Identification of a crystal with a given minimum direct gap among crystals of four elements

Among 10 crystals of four elements, one is sought whose minimum direct gap equals 1.53 eV to within 0.09 eV. Candidates are calculated in turn with PBE, using the unnamed code.

The table below gives, for each candidate, the formation energy obtained in earlier calculations.

| candidate | formation energy (eV/atom) |
|---|---|
| NaScZr2O6 (Amm2) | -2.9937 |
| ScAl2In3N6 (P31m) | -0.5954 |
| MgZnSn2O6 (R3) | -1.7694 |
| Mg2ZrTiO6 (I4/m) | -2.7167 |
| Na4SiGeO6 (Cm) | -2.0545 |
| K2TaAsO6 (Fm-3m) | -1.9267 |
| TaSbP4O10 (Pc) | -1.6675 |
| Sr4AlSbO8 (C2/m) | -2.5639 |
| HfTi2SnO8 (P2) | -2.7574 |
| MgCd2Se2S (I-4m2) | -0.8434 |

For crystals of four elements, previous results indicate that the minimum direct gap is mostly smaller where the formation energy is higher. The choice of the next candidate is based on this trend.

1. The search begins with Sr4AlSbO8. Its minimum direct gap is calculated to be 2.80 eV.
2. This is too high, so a crystal with a higher formation energy is taken next: MgCd2Se2S, whose formation energy is -0.8434 eV/atom. It gives 1.27 eV.
3. Since the value is too low, TaSbP4O10 is calculated next, its formation energy (-1.6675 eV/atom) being lower. The result is 1.66 eV.

The search ends without a match. From the results so far and the rule that guided the search, the wanted crystal should have a formation energy between -1.6675 eV/atom and -0.8434 eV/atom. None of the untried candidates falls in that range. The closest result was that of TaSbP4O10, at 1.66 eV.